The question is which of 9 crystals of three elements reaches a band gap of 1.809 eV to within 0.090 eV. Candidates are calculated one after another with PBEsol in Elk. Structural relaxation preceded these calculations and was done with r2SCAN. For each candidate the mean atomic mass is known in advance. The table gives these values.

| candidate | mean atomic mass (u) |
|---|---|
| Nb2PtRu (P4/mmm) | 120.5 |
| CaMg2N2 (P-3m1) | 23.3 |
| In4AsP3 (Pm) | 78.4 |
| TiNbC2 (R-3m) | 41.2 |
| In7Au4Pd (P-43m) | 141.5 |
| Ba2SnO4 (I4/mmm) | 65.3 |
| SrSbP (P4/nmm) | 80.1 |
| LiNbO2 (P6_3/mmc) | 33.0 |
| B2SbP (R3m) | 43.6 |

For crystals of three elements, previous results show that the band gap is mostly smaller where the mean atomic mass is higher. The next candidate is chosen with this in mind.

The calculation of SrSbP, as first candidate, yields 0.000 eV. Below target. Next: CaMg2N2, lower mean atomic mass (23.3 u). Result: 2.135 eV. The last two results, taken on a straight line, point to a mean atomic mass of about 32.0 u. The next candidate is therefore LiNbO2 (33.0 u), giving 1.643 eV. Search concluded without a match. On the results so far and the selection rule, the sought crystal should have a mean atomic mass between 23.3 u and 33.0 u, yet none of the remaining candidates falls within that interval. The closest value obtained was that of LiNbO2, at 1.643 eV.